### Search over biaxial strain in the (0001) plane for a target volume per atom of ZnBeSe2 (R3m)

We search for the biaxial strain in the (0001) plane that brings the volume per atom of ZnBeSe2 (R3m) to 19.86 Å³ ± 0.03 Å³, using WC in GPAW. Runs are restricted to 0, +0.5, +1 and +1.5 %, with no intermediate settings possible.

The search begins at 0 %, with a result of 19.64 Å³.

The search moves to +1 %, because the value is too low and stretching a crystal usually gives it more volume. The result there is 19.92 Å³.

Between 0 % and +1 % the value crosses the target, so +0.5 % is chosen next. It gives 19.78 Å³.

No setting meets the target. Adjacent settings +0.5 % and +1 % give results on either side of 19.86 Å³, neither within the tolerance. With 19.92 Å³, +1 % is the closer of the two. A linear estimate between them places the target at about +0.79 %.